Finding the share of Cu replaced by Ag that gives CuRu (R-3m) a chosen density

At which share of Cu replaced by Ag does the density of CuRu (R-3m) reach 10.874 g/cm³, within 0.040 g/cm³? Calculations with PBEsol in VASP answer this. The choice is limited to 0, 25, 50, 75 and 100 %, since runs are possible only there.

At 100 %, the first run gives 11.709 g/cm³. At the first setting, which lies at one end of those available, the value is too high. It follows that the next candidate is 75 %. This run gives 11.512 g/cm³. The target is still further on, so 50 % comes next. It gives 11.308 g/cm³. The step was in the right direction but too short. Going on to 25 % gives 11.092 g/cm³. Right direction, not far enough: the next run, at 0 %, gives 10.868 g/cm³. That lies close enough to the target of 10.874 g/cm³, and the search stops here.